Goal: pick, from 10 crystals with the wurtzite structure, a crystal with a lattice parameter c of 5.2237 Å within 0.0800 Å. The lattice parameter c comes from vdW-DF-C09 runs in SIESTA 5.4.2, one candidate at a time. Each candidate's mean atomic mass is already known and appears below.

| candidate | mean atomic mass (u) |
|---|---|
| SiGe | 50.4 |
| GaP | 50.3 |
| GeS | 52.3 |
| GaSb | 95.7 |
| BeTe | 68.3 |
| SiC | 20.0 |
| BiSe | 144.0 |
| GaAs | 72.3 |
| AlN | 20.5 |
| AlSb | 74.4 |

Earlier results for crystals with the wurtzite structure show that a higher mean atomic mass mostly goes with a larger lattice parameter c. This guides the choice of the next candidate.

1. First, SiGe yields 6.4989 Å.
2. Too high. The next choice is AlN, with a lower mean atomic mass of 20.5 u, and it returns 5.0132 Å.
3. That is too low, so the next candidate has a higher mean atomic mass: GaP, at 50.3 u. It gives 6.3832 Å.

The search ends without a match. The results so far and the search rule put the wanted crystal at a mean atomic mass between 20.5 u and 50.3 u, but no untried candidate falls in that range. The closest result belongs to AlN, at 5.0132 Å.